The aim is to set the biaxial strain in the (001) plane so that InCo2Ni (I4/mmm) reaches a volume per atom of 13.26 Å³, to within 0.01 Å³. Calculations with PBE in VASP are used for this. Only a fixed set of settings is allowed: -1.2, 0, +1.2 and +2.4 %.

To begin, we take -1.2 %. This yields 13.09 Å³. The result so far is too low. Physics gives a guide here: stretching a crystal usually gives it more volume. Following it, we choose +1.2 % and obtain 13.26 Å³. The result falls within the tolerance. No further runs are needed.